## Finding the share of N replaced by O that sets the maximum gap near the Fermi level of Si3N4 (I-43d)

Calculations with r2SCAN in VASP 6.6.1 are used to locate the share of N replaced by O at which the maximum gap near the Fermi level of Si3N4 (I-43d) equals 4.67 eV to within 0.03 eV. Runs are available only at 0, 3.12, 6.25 and 12.5 %.

The first run, at 12.5 %, gives 3.78 eV. With the first run at an end of the range and its result too low, the remaining candidates lie on one side. 6.25 % is run next and gives 4.33 eV. The last two results, joined by a straight line, point to about 2.4 %. We run the nearest available setting, 3.12 %, and obtain 4.57 eV. The change was in the right direction but too small. Going further, to 0 %, gives 4.74 eV. The target of 4.67 eV lies between the results for the neighbouring settings 0 % and 3.12 %, but neither is within the tolerance. The closest is 0 %, with 4.74 eV. A straight line between the two results reaches the target at about 1.3 %.

The following table gives every run in the sequence in which it was carried out.

| share replaced (%) | max. gap near the Fermi level (eV) |
|---|---|
| 12.5 | 3.78 |
| 6.25 | 4.33 |
| 3.12 | 4.57 |
| 0 | 4.74 |